Question: at which biaxial strain in the (11-20) plane does the density of AgInTe2 (R3m) reach 7.56 g/cm³, within 0.01 g/cm³? Calculations with PBEsol in GPAW 26.7.0 are used to answer it. Runs are available only at -2.4, -1.6, -0.8 and 0 %.

Starting at -2.4 % yields 7.65 g/cm³. Current result: too high. It is known that stretching a crystal usually lowers its density. That points to -1.6 %, which gives 7.61 g/cm³.

A straight line through the last two runs reaches the target at about -0.60 %. The nearest available setting is -0.8 %, which gives 7.56 g/cm³. That is within tolerance of the target, so the search stops here.